Biaxial strain in the (0001) plane as a control on the mean nearest-neighbour distance of TiAs (P6_3/mmc)

Our target is a mean nearest-neighbour distance of 2.560 Å for TiAs (P6_3/mmc), within 0.002 Å. We vary the biaxial strain in the (0001) plane and calculate each setting with PBE in VASP. Runs are available at -2, -1, 0, +1 and +2 % and at no other setting, so the answer must be one of these.

At 0 %, our first run yields 2.568 Å.

The value so far is too high. Since stretching a crystal usually moves its atoms apart, we move to -2 %, which gives 2.551 Å.

We fit a straight line to the last two runs and read off about -0.9 %. The run at -1 %, nearest to that, gives 2.559 Å.

That value lies close enough to the target, 2.560 Å, and we stop after three runs.